Locating a prescribed Fermi velocity within a set of crystals that contain carbon

Among 9 crystals that contain carbon, the aim is to find one with a Fermi velocity of 3.74 ×10⁵ m/s, within 0.07 ×10⁵ m/s. The Fermi velocity is calculated with PBE+SOC in VASP 6.6.1, one candidate at a time. The crystal structures were relaxed beforehand with PBE.

The following table gives the known mean atomic mass of each candidate.

\begin{tabular}{lrr}
\hline
candidate & structure & mean atomic mass (u) \\
\hline
NbSiC2 & P-4m2 & 36.3 \\
MoSiC2 & P-4m2 & 37.0 \\
NbSiC2 & R3m & 36.3 \\
NbC & rock salt & 52.5 \\
HfNbCN & P3m1 & 74.4 \\
HfTiCN & P3m1 & 63.1 \\
NbSnPbC & P3m1 & 107.7 \\
ZrHfCN & P3m1 & 73.9 \\
TaSiC2 & P-4m2 & 58.3 \\
\hline
\end{tabular}

In crystals that contain carbon, the Fermi velocity has mostly increased with the mean atomic mass in earlier results. The search relies on this tendency when choosing candidates.

For the first candidate, NbSiC2 (P-4m2), the Fermi velocity is 3.33 ×10⁵ m/s. The value falls short of the target, so the search moves to a higher mean atomic mass. The next candidate, NbC, has 52.5 u. It yields 7.93 ×10⁵ m/s. The last two results define a straight line that meets the target at a mean atomic mass near 37.7 u. The candidate MoSiC2, with 37.0 u, comes closest. The calculation gives 3.73 ×10⁵ m/s. This crystal is therefore the one sought, and the search ends.